The question addressed here is what pressure gives CsPbBr2Cl (P4/mmm) a mean nearest-neighbour distance of 3.104 Å, to within 0.004 Å. Each step is a calculation with WC, carried out in SIESTA 5.4.2. The available settings are limited to 0, 0.5, 1, 1.5 and 2 GPa.

The first run, at 2 GPa, gives 3.049 Å. The value so far is too low. Since pressure usually brings the atoms closer together, the next run used 1 GPa, which gave 3.083 Å. On a straight-line estimate the target falls at about 0.38 GPa, so the next run is at the nearest setting, 0.5 GPa. It gives 3.101 Å. This is within the tolerance of the target, so the search ends here.